A screen of crystals that contain magnesium for a chosen formation energy

Which of 15 crystals that contain magnesium has a formation energy of −0.9524 eV/atom, within 0.0700 eV/atom? Candidates were calculated one after another with r2SCAN in the unnamed plane-wave code.

For each candidate, the table below lists the mean nearest-neighbour distance from earlier calculations.

```json
[
  {"candidate": "Mg2Zn3TeSe4 (R3m)", "mean nearest-neighbour distance (Å)": 2.504},
  {"candidate": "Mg2ZnCdO4 (Pm)", "mean nearest-neighbour distance (Å)": 1.988},
  {"candidate": "MgZn2CdS4 (P3m1)", "mean nearest-neighbour distance (Å)": 2.376},
  {"candidate": "Mg4Cd5HgTe10 (C222)", "mean nearest-neighbour distance (Å)": 2.815},
  {"candidate": "Mg2AlInP2O10 (P2_1)", "mean nearest-neighbour distance (Å)": 1.660},
  {"candidate": "MgZnTeSe (Cc)", "mean nearest-neighbour distance (Å)": 2.547},
  {"candidate": "Mg2CdWO6 (Imm2)", "mean nearest-neighbour distance (Å)": 1.922},
  {"candidate": "CaMg2 (P6_3/mmc)", "mean nearest-neighbour distance (Å)": 3.255},
  {"candidate": "Mg2Zn2CdO5 (Imm2)", "mean nearest-neighbour distance (Å)": 1.995},
  {"candidate": "MgGa2Te3Se (P1)", "mean nearest-neighbour distance (Å)": 2.546},
  {"candidate": "MgZn4S4O (Imm2)", "mean nearest-neighbour distance (Å)": 2.195},
  {"candidate": "Mg3Zn3SeS5 (P3m1)", "mean nearest-neighbour distance (Å)": 2.379},
  {"candidate": "Y3Mg3AgAu2 (Amm2)", "mean nearest-neighbour distance (Å)": 2.880},
  {"candidate": "MgPd4O8 (R-3m)", "mean nearest-neighbour distance (Å)": 2.037},
  {"candidate": "MgZn4Te5 (I-4m2)", "mean nearest-neighbour distance (Å)": 2.667}
]
```

The choice of the next candidate was based on earlier results for crystals that contain magnesium, in which a larger mean nearest-neighbour distance mostly accompanies a higher formation energy. The first candidate, MgZn4Te5, gives a formation energy of −0.6540 eV/atom. Being too high, the value calls for a smaller mean nearest-neighbour distance. For Mg2Zn3TeSe4, with 2.504 Å, the result is −0.9677 eV/atom. The search among crystals stopped here, with the sought crystal identified after two runs.